At which pressure does GaBN2 (Aem2) reach a band gap of 4.252 eV, within 0.008 eV? We settle this with GLLB-SC calculations done in GPAW 26.7.0. Before these calculations, the structures had already been relaxed with r2SCAN+rVV10. The available settings are 0, 1, 2 and 4 GPa, and any answer must come from this list.

At 0 GPa, the starting point, the result is 4.412 eV. The first run already used the setting at the end of the range, and its value came out too high. Only settings on one side remain, so the next run used 1 GPa, which gave 4.363 eV. From a linear estimate through the last two points, the target lies near 3.3 GPa. We ran the closest available setting, 4 GPa, and obtained 4.251 eV. The value is within the tolerance, and we stopped the search at this point, after three runs in total.